We look for the share of Hg replaced by Cd that brings the lattice parameter a of HgTe (zinc blende) to 6.5542 Å, within 0.0010 Å, calculating each setting with revTPSS in VASP. We can only run the calculations at 0, 25, 50, 75 and 100 %.

First setting: 0 %. Result: 6.5804 Å. The value from the first run, made at the extreme setting, is too high. With only one direction left, we take 50 % next. The result is 6.5671 Å. The linear estimate from the last two runs puts the target near 98 %. We run at 100 %, the closest setting available, and get 6.5548 Å. This is within the tolerance, so the search ends here.

All runs so far are collected in the following table, in chronological order.

```
share replaced (%)   a (Å)
0                   6.5804
50                  6.5671
100                 6.5548
```